The goal is the pressure that brings the lattice parameter a of LiBr (rock salt) to 5.421 Å, within 0.010 Å. We calculate with PW91 in Quantum ESPRESSO. A run is possible at 0, 1.5, 3 and 6 GPa, and at no setting in between or beyond.

At 0 GPa, the first calculation yields 5.509 Å. So far the result is too high. Because pressure usually shortens the lattice parameters, the next run uses 3 GPa and obtains 5.339 Å.

Drawing a straight line through the last two results, we expect the target at about 1.6 GPa. The run at 1.5 GPa, the nearest option, yields 5.415 Å. That meets the target: at 1.5 GPa, the result is 5.415 Å.